Searching crystals that contain magnesium for a target band gap

The question is which of 15 crystals that contain magnesium has a band gap of 4.0 eV, within 0.2 eV. I calculated candidates one at a time using r2SCAN in VASP 6.6.1.

From earlier calculations I have the mean nearest-neighbour distance for every candidate:

```
candidate         structure  mean nearest-neighbour distance (Å)
MgZn3O4              Cmc2_1                               1.9674
Mg2SiGeN4              P2_1                               1.8486
Mg4Zn3O7                R3m                               2.1075
Mg3Ni3P4              P-43m                               2.3359
Mg4Au3Rh              Im-3m                               2.7845
MgAuF3     cubic perovskite                               2.1249
MgSnO2                 Pmmn                               2.1385
Mg3Cu2P2S            P4/mmm                               2.5143
MgS2                   C2/m                               2.2504
ScAlMgO4                R3m                               1.9262
MgBi2                P6/mmm                               3.2307
MgPbSeS               P-6m2                               2.8178
MgScAu6               P-6m2                               2.9003
Mg3ZnSeS3              Pmm2                               2.4166
MgZn2Te3                 Cm                               2.6714
```

Earlier results for crystals that contain magnesium show that those with a larger mean nearest-neighbour distance mostly have a smaller band gap. I used this to guide the choice.

The first candidate is MgZn2Te3, and its band gap comes out as 1.8 eV.

To bring the value up I chose MgSnO2, with a smaller mean nearest-neighbour distance (2.1385 Å). It gives 2.0 eV.

Since the result is below the target, I picked Mg2SiGeN4, with a smaller mean nearest-neighbour distance of 1.8486 Å. Its result is 4.1 eV.

That matches the target of 4.0 eV within the tolerance, so this crystal is the one, found after three runs.